# Strain along [001] under uniaxial stress as a control on the transverse strain of NaSr2SiI (P4mm)

To determine the strain along [001] under uniaxial stress that gives NaSr2SiI (P4mm) a transverse strain of 0.056 % (within 0.007 %), I performed calculations with PET-OMat-S in UPET. The available data are limited to the settings -2, -1, +1 and +2 %.

The first run, at +2 %, gives −0.089 %.

It is known that a crystal that is stretched in one direction usually shrinks across it. With the current value too low, this points me towards −1 %, where the result is 0.033 %.

Drawing a straight line through the two most recent points, I expect the target at about −1.6 %. The nearest setting I can use is −2 %, giving 0.069 %.

I have to conclude that none of the available settings is within the tolerance. The results for the neighbours −2 % and −1 % bracket the target of 0.056 %. Of these, −2 % comes closest, giving 0.069 %. A straight line through the two results would meet the target at roughly −1.6 %.